Looking through crystals of space group Cm that contain phosphorus for the right Debye temperature

Goal: find a crystal among 15 crystals of space group Cm that contain phosphorus with a Debye temperature of 186.77 K ± 20.00 K. Each candidate gets its own GFN1-xTB run in tblite 0.8.0.

From earlier calculations, the mean nearest-neighbour distance of each candidate is already known:

```
candidate    mean nearest-neighbour distance (Å)
Al2Ga4As3P3                                 2.42
In3AsP2                                     2.59
AlB5P6                                      2.02
Al4As3P                                     2.39
In5As4P                                     2.61
In6SbAs4P                                   2.62
Al6SbAs4P                                   2.40
Al5AsP4                                     2.39
Al5BP6                                      2.26
B4P3N                                       1.80
Ga5SbAs3P                                   2.49
Al3Ga3As2P4                                 2.41
GaB3P2N2                                    1.77
GaInP2                                      2.45
AlInP2                                      2.42
```

Among crystals of space group Cm that contain phosphorus, a larger mean nearest-neighbour distance has mostly gone with a lower Debye temperature in earlier results, so the search uses that as a guide.

Starting with Al5AsP4, the calculated Debye temperature is 448.55 K. Too high. Going to a larger mean nearest-neighbour distance, I picked In6SbAs4P (2.62 Å), which gives 173.62 K. So this crystal is the one, and no further candidates need checking.